## Tuning the volume per atom of AgMo5 (P2/m) by changing the strain along [001] under uniaxial stress

We searched for the strain along [001] under uniaxial stress at which AgMo5 (P2/m) had a volume per atom of 16.199 Å³, allowing a deviation of 0.010 Å³. All runs used EAM in LAMMPS. We could only run calculations at -2, -1, 0, +1 and +2 %, so we limited the search to these settings.

We started at 0 % and got 16.130 Å³.

We were too low at this stage. Since stretching a crystal usually gives it more volume, we moved to +1 %, on the side that should correct this. That run gave 16.199 Å³. This was within the tolerance, so the search stopped here.